## The biaxial strain in the (0001) plane at which SiSn (P3m1) attains a chosen density

The aim here is to find the biaxial strain in the (0001) plane at which SiSn (P3m1) has a density of 4.423 g/cm³ to within 0.010 g/cm³. We address this with GFN1-xTB in tblite. Runs are available at -1.5, 0, +1.5 and +3 % and at no other settings.

At +3 %, the starting point, the result is 4.333 g/cm³. The value so far is too low. Since stretching a crystal usually lowers its density, the next run moved to +1.5 %, which gave 4.427 g/cm³. This is close enough to 4.423 g/cm³ to satisfy the tolerance, and the search stops at this point. An interpolation between the runs places a value of exactly 4.423 g/cm³ at roughly +1.56 %.